## The effective hole mass of TiO2 (Pbcn) as a function of strain along [001] under uniaxial stress

I looked for the strain along [001] under uniaxial stress at which TiO2 (Pbcn) has an effective hole mass of 1.159 mₑ, allowing 0.005 mₑ either way, and used optB88-vdW in SIESTA 5.4.2 for every run. Runs can be done at -0.8, 0, +0.8 and +1.6 % and at no other setting.

I started at 0 %, which gave 1.121 mₑ. The result lies below the target, but one run says nothing about the direction, so I added a run at −0.8 %. That gave 1.158 mₑ. Since this lies within the tolerance, no further runs were needed. The search took two runs in total.